# Adjusting the pressure to reach a set volume per atom in Zn6AgAu (R-3m)

At which pressure does the volume per atom of Zn6AgAu (R-3m) come to 14.5 Å³, within 0.1 Å³? This was determined from PBE calculations performed in VASP 6.6.1. Runs are available at 0, 2.5, 5 and 7.5 GPa and at no other settings.

An initial calculation at 0 GPa returned 15.6 Å³.

It is known that pressure lowers the volume per atom. With the current value too high, the search moved to 2.5 GPa, where the result was 15.2 Å³.

From a linear estimate through the last two runs, the target should be reached at roughly 6.9 GPa. At 7.5 GPa, the closest accessible setting, the value was 14.5 Å³.

The result is within the tolerance, and no further runs were needed. In total the search took three runs.